**Ga2In2Se3S (single layer): mean nearest-neighbour distance controlled by biaxial strain in its plane**

For Ga2In2Se3S (single layer), the biaxial strain in its plane is sought at which the mean nearest-neighbour distance comes to 2.4628 Å (within 0.0010 Å). The runs use PBEsol in GPAW. Only the settings -1.5, -0.75, 0, +0.75 and +1.5 % are available for runs.

Starting at 0 %, the result is 2.4664 Å. The result so far is too high. As stretching a crystal usually moves its atoms apart, the search moves to -1.5 %, which yields 2.4529 Å. Drawing a straight line through the last two results puts the target near -0.40 %. The run at -0.75 %, the nearest setting, gives 2.4596 Å. Result: no setting qualifies. The neighbours -0.75 % and 0 % bracket 2.4628 Å without reaching the tolerance. -0.75 % is nearer, with 2.4596 Å. On a straight line between them, 2.4628 Å is reached at about -0.40 %.